For ScAlN2 (R-3m), a volume per atom of 10.16 Å³ is wanted, with a tolerance of 0.03 Å³. The biaxial strain in the (10-10) plane is changed from run to run, and the volume per atom is calculated each time with PBE in the unnamed code. It should be kept in mind that runs are possible at 0, +1.2, +2.4 and +3.6 % and at no other settings.

The first run is made at 0 %, and a value of 9.98 Å³ is obtained. The result obtained so far is too low. This can be corrected by using the fact that stretching a crystal usually gives it more volume. On that basis +2.4 % is chosen, giving 10.34 Å³.

A linear estimate from the last two runs puts the target at about +1.2 %. Since the nearest setting that can be used is +1.2 %, the next run is made there. It gives 10.16 Å³. This is within the tolerance, so the search is complete.